The exercise asked at which pressure the minimum direct gap of MgSe (rock salt) reached 3.56 eV, within 0.03 eV. Calculations with G0W0@LDA in ABINIT were used to answer it. We took the crystal structures as previously relaxed with PBEsol. Runs could be carried out only at 0, 1.5, 3, 4.5 and 6 GPa, so the search was restricted to these settings.

We began at 1.5 GPa and obtained 3.76 eV. Too high, but one run alone did not reveal which way to move. A run at 3 GPa followed and gave 3.92 eV. The linear estimate from the last two runs was about -0.4 GPa. The closest setting available was 0 GPa, and it gave 3.58 eV. This fell within the tolerance, so the search was complete after three runs.